The search seeks, among 13 crystals that contain titanium, one with a mean nearest-neighbour distance of 2.8688 Å to within 0.0300 Å, calculating each candidate in turn with PBE in GPAW.

Known values of mean atomic mass for the candidates are as follows.

| candidate | mean atomic mass (u) |
|---|---|
| HfTi3S2O6 (C2/m) | 40.18 |
| TiSnPb2O6 (Pmm2) | 67.70 |
| Ti2ZnGeO6 (R3) | 32.97 |
| ZrTi2MoSi8 (C222) | 42.30 |
| TiTa3 (Fm-3m) | 147.68 |
| HfTiB2 (P2_1/m) | 61.99 |
| TiMo (Cmmm) | 71.91 |
| Sr2TiRuS6 (I4/m) | 51.65 |
| HfTiGa4 (Pmmm) | 84.21 |
| TiAl2Mo (P4/mmm) | 49.45 |
| TiIrSi2 (Pmc2_1) | 74.06 |
| Ti2SnPb3O9 (P4/mmm) | 65.34 |
| Ti2O3 (Pnma) | 28.75 |

Candidates are selected according to a trend among crystals that contain titanium: earlier results show that a higher mean atomic mass mostly goes with a larger mean nearest-neighbour distance.

Calculation begins with HfTi3S2O6, whose mean nearest-neighbour distance is 2.0444 Å. To raise the result, HfTiGa4, with a higher mean atomic mass of 84.21 u, is calculated next: 2.6491 Å. Since the value is too low, TiTa3 follows, with its higher mean atomic mass of 147.68 u. The result is 2.8589 Å. The search ends here, as this crystal fulfils the requirement.